This entry records a search for the biaxial strain in its plane that brings the minimum direct gap of GeS (single layer) to 1.96 eV, with a tolerance of 0.01 eV. Each run uses PBE in CP2K. Results can only be obtained for -0.5, 0, +0.5 and +1 %.

Starting at 0 %, the result is 1.87 eV.

This lies below the target. To establish the direction, a second run is carried out at +1 %, which gives 1.96 eV.

The run at +1 % gives 1.96 eV, which meets the target of 1.96 eV. This took two runs in all.